We determine the thickness of a film with (11-20) faces at which the minimum direct gap of KBrO3 (R3m) reaches 5.48 eV to within 0.02 eV, using HSE06 calculations performed with VASP. Prior to these calculations, all structures had been relaxed using r2SCAN. Runs could be performed exclusively at 8.9, 11.8, 14.8 and 17.8 Å, and no intermediate settings were considered.

The search starts at 11.8 Å and returns 5.61 eV. This value is too high, and since a single run does not indicate the direction of change, a second run is made at 17.8 Å. It gives 5.40 eV. With the target enclosed by the results at 11.8 Å and 17.8 Å, we proceed to 14.8 Å, which lies between them, and obtain 5.47 eV. The result agrees with the target of 5.48 eV within the tolerance, which concludes the search.